For Al5AsP4 (I-4), the biaxial strain in the (001) plane is sought at which the mean nearest-neighbour distance equals 2.374 Å to within 0.001 Å. The calculations employ GFN1-xTB and were run in tblite. Only the settings -3, -2, -1 and 0 % are open to calculation in the present work.

The initial run was made at 0 % and produced 2.396 Å. It is established that stretching a crystal usually moves its atoms apart. Given that the value so far is too high, the next setting to examine is -1 %, and its result is 2.388 Å.

On a straight-line estimate through the last two results, the target lies at about -2.7 %. The next run was therefore made at -3 %, the nearest possible setting, and gave 2.373 Å. The search is therefore complete, having required three runs in total.